We want the biaxial strain in the (001) plane that brings the in-plane stress of BiCl3 (ReO3 type) to -2.151 GPa, allowing 0.200 GPa either way. Calculations with PET-MAD-S 1.6 in UPET 0.3.1 settle this. We can only run the calculation at -2, -1, +1 and +2 %.

The first run, at -1 %, gives -0.996 GPa. So far the result is too high. We know that more stretching needs more tensile stress, and that points the search toward -2 %. The run with -2 % gave -2.141 GPa. That falls within the tolerance, which finishes the search after two runs.